### Finding the share of Mo replaced by W that gives TiMoSe4 (P-6m2) a chosen density

Let's find the share of Mo replaced by W at which the density of TiMoSe4 (P-6m2) hits 5.93 g/cm³, within 0.06 g/cm³. We use the unnamed code with r2SCAN+rVV10 for each run. Keep in mind that runs are possible only at 0, 33.3, 66.7 and 100 %, and at no other setting.

A first run at 66.7 % gives 6.70 g/cm³. The result is too high, and we need a second point to know which way to move. At 100 % we get 7.08 g/cm³. That made things worse, which tells us to go the other way. At 0 % we get 5.94 g/cm³. Close enough, so no further runs are needed.